We have been determining, by calculation with MACE-MPA-0 in MACE, which biaxial strain in the (0001) plane gives GdAgS2 (R3m) a volume per atom of 25.9 Å³ to within 0.1 Å³. The set of settings we were able to run comprises -3.6, -2.4, -1.2 and 0 % and nothing else.

Our starting point was 0 %, where the calculation gave 26.6 Å³. Since stretching a crystal usually gives it more volume, and the value found so far was too high, the search shifted to -1.2 %, where the result was 26.4 Å³. A straight line through the last two runs reaches the target at about -4.2 %. The nearest available setting is -3.6 %, and the run there gave 25.9 Å³. That is close enough to the target of 25.9 Å³, and no further runs were needed.